Worked example: the pressure at which B4AsP2N (Amm2) reaches a given lattice parameter c

For B4AsP2N (Amm2) we seek the pressure that brings its lattice parameter c to 8.6780 Å, allowing a tolerance of 0.0100 Å. The calculations are run with PBEsol in Quantum ESPRESSO. Only the settings 0, 4, 8 and 12 GPa can be computed. Intermediate values are not available.

A first calculation at 0 GPa yields 8.7733 Å. It is known that pressure usually shortens the lattice parameters. With the present result too high, that points us towards 4 GPa, and the calculation there gives 8.7110 Å. We moved in the right direction but fell short, and the next run is therefore at 12 GPa. It yields 8.6011 Å. Drawing a straight line through the two most recent results, we expect the target near 6.4 GPa. We therefore run at 8 GPa, the closest setting to hand, and obtain 8.6539 Å. The search therefore ends without a setting that satisfies the tolerance. Settings 4 GPa and 8 GPa are neighbours and their results bracket 8.6780 Å, yet both miss it by too much. The best we can offer is 8 GPa, with 8.6539 Å, and a linear estimate puts the target at about 6.3 GPa.